### A search over the pressure for a chosen density of GaCuO2 (R-3m)

This search aims to find the pressure at which GaCuO2 (R-3m) attains a density of 6.673 g/cm³, to within 0.020 g/cm³, using PBEsol+D3 calculations in SIESTA 5.4.2. Runs were possible at 0, 2.5, 5, 7.5 and 10 GPa and at no other settings, which limits the question to these points.

At 0 GPa, the initial run gives 6.314 g/cm³. The value so far was too low. Because pressure raises the density, the next run used 2.5 GPa, which gave 6.404 g/cm³. The straight line through the two latest points crosses the target at about 10.0 GPa, and the nearest available setting, 10 GPa, yields 6.666 g/cm³. The result falls within the tolerance, which ends the search after three runs.